The search concerns 12 films with (0001) faces. The aim is to find one with a surface energy of 1.99 J/m² ± 0.06 J/m², calculating the candidates one at a time with MEAM in LAMMPS. The table lists the mean nearest-neighbour distance of each candidate, taken from earlier calculations.

| candidate | crystal structure | film | mean nearest-neighbour distance (Å) |
|---|---|---|---|
| Rh(0001) | hcp | 8.7 Å | 2.6818 |
| CoCu2(0001) | P-3m1 | 19.0 Å | 2.5245 |
| MnFe2(0001) | CdI2 type | 9.7 Å | 2.4215 |
| CoNi2(0001) | CdI2 type | 12.0 Å | 2.4631 |
| LiMg2(0001) | P6_3/mmc | 22.7 Å | 3.0098 |
| TiPd3(0001) | P6_3/mmc | 4.5 Å | 2.7341 |
| Fe4CoNi2(0001) | R-3m | 5.7 Å | 2.3811 |
| CoNi3(0001) | P6_3/mmc | 6.0 Å | 2.4644 |
| Co(0001) | hcp | 12.1 Å | 2.4665 |
| Pd(0001) | hcp | 4.6 Å | 2.7261 |
| Li(0001) | R-3m | 7.4 Å | 3.0162 |
| TiNi3(0001) | P6_3/mmc | 10.3 Å | 2.5055 |

For films with (0001) faces, earlier results indicate that the surface energy is mostly lower where the mean nearest-neighbour distance is larger. This serves as a guide. The first candidate is TiNi3(0001). Its surface energy comes out as 2.10 J/m². To bring the value down, a candidate with a larger mean nearest-neighbour distance is taken: Rh(0001), at 2.6818 Å. The result is 2.53 J/m². The value for Rh(0001) went against the rule of thumb, away from the target. This shows that the mean nearest-neighbour distance does not account for everything. The search carries on. Since the value is too high, the search moves to a larger mean nearest-neighbour distance. TiPd3(0001), with 2.7341 Å, gives 2.02 J/m². This crystal is the one sought, and the search ends.